### Searching crystals that contain gallium for a target effective electron mass

We look for a crystal with an effective electron mass of 0.29 mₑ, allowing 0.01 mₑ, among 13 crystals that contain gallium. One candidate at a time is calculated with PBE+D3(BJ) in VASP 6.6.1.

The following table collects the band gap of the candidates from earlier calculations.

```
candidate      structure  band gap (eV)
GaB5P2N4              Cm            0.7
Ga4Se3S               Cm            1.0
Ga3Se3N            P-62m            1.2
Ca3Ga2Cl2O5       I4/mmm            2.6
Ga4Te2SeS             Cm            0.5
Al2GaIn9Se12        P31m            0.6
Ga3InSe2S2            Pm            1.0
GaIn3S4               Pm            0.8
Ga3TeSe2              Cm            0.6
GaS               P6_3mc            1.5
Ga3Te2Se            C2/m            0.8
Ga6In6Te2Se9S       P31m            0.4
Ga8Te2Se5S            Pm            0.6
```

For crystals that contain gallium, previous results suggest a simple guide: where the band gap is larger, the effective electron mass is mostly larger as well. The candidates are picked with this in mind.

1. The first calculation, for Ga3InSe2S2, gives an effective electron mass of 0.14 mₑ.
2. The result falls short, and the next choice is GaS, whose band gap of 1.5 eV is larger. It yields 0.46 mₑ.
3. The last two points, on a straight line, reach the target at a band gap near 1.2 eV. The nearest candidate still untried is Ga3Se3N (1.2 eV), which gives 0.25 mₑ.

No crystal was found. Taken together, the computed values and the search rule indicate that the wanted band gap lies between 1.2 eV and 1.5 eV. None of the candidates not yet computed falls there. Of the crystals computed, Ga3Se3N came closest, with 0.25 mₑ.